### Search of films with (010) faces for a given minimum direct gap

Target: a minimum direct gap of 0.98 eV within 0.09 eV, among 10 films with (010) faces. Each candidate is calculated in turn with PBE in VASP.

Earlier calculations provide the mean nearest-neighbour distance of every candidate, listed below.

```
candidate       crystal structure                    film  mean nearest-neighbour distance (Å)
CaV2O6(010)                  C2/m                   5.5 Å                               1.7645
Al3GaAs3P(010)                 Cm                   6.0 Å                               2.4180
GaAlSb2(010)               Pmc2_1                  15.2 Å                               2.6728
Al6As5P(010)                   Cm                   6.0 Å                               2.4325
HfTiS4(010)                    Pc                  12.4 Å                               2.3970
Cs3ClO(010)                  Pnma                   9.0 Å                               2.8159
ZrO2(010)                       –  8 Å, Zr at the surface                               2.0294
Si4GeC(010)                    Cm                   3.6 Å                               1.9890
GaIn2AsP2(010)               Imm2                   6.2 Å                               2.5168
Nb2O5(010)                   Pmmn                   6.5 Å                               1.8700
```

For films with (010) faces, earlier results link a larger mean nearest-neighbour distance mostly to a smaller minimum direct gap. The search uses this to choose candidates.

Starting with Nb2O5(010) gives 2.80 eV.

Too high, hence a larger mean nearest-neighbour distance. GaIn2AsP2(010), at 2.5168 Å, gives 0.85 eV.

A linear estimate from the last two results places the target near a mean nearest-neighbour distance of 2.4737 Å. The closest remaining candidate is Al6As5P(010), at 2.4325 Å, giving 0.44 eV.

Al6As5P(010) moved the result away from the target, so the mean nearest-neighbour distance is not the only factor. The search continues. To bring the value up, HfTiS4(010) with a smaller mean nearest-neighbour distance (2.3970 Å) is calculated next: 1.00 eV.

The value falls inside the tolerance, so the search stops with this crystal.